**Selecting among crystals of three elements by minimum direct gap**

The search covers 8 crystals of three elements and stops at one whose minimum direct gap is 5.7 eV, within 0.2 eV. Calculations use HSE06@PBE in GPAW 26.7.0, one candidate per run. A prior relaxation with PBEsol provided the crystal structures for these calculations.

For all candidates, the mean atomic mass is known beforehand:

```
candidate	structure	mean atomic mass (u)
Ca3SbP	Pmm2	54.6
CaZrO3	P4mm	35.9
MgZn5S6	R3	45.3
In6AsP5	C222	76.6
Mg2SeS	P4/mmm	39.9
MgZn7O8	Pm	38.1
Ag6HgCl8	Fm-3m	75.4
LuPO4	P2_1/c	45.0
```

The choice of candidate follows a trend from earlier results for crystals of three elements: where the mean atomic mass is higher, the minimum direct gap is mostly smaller.

1. The first run, for Mg2SeS, yields a minimum direct gap of 3.3 eV.
2. With the value too low, CaZrO3 follows, with a lower mean atomic mass of 35.9 u. It yields 5.7 eV.

That is within the tolerance, which ends the search with this crystal.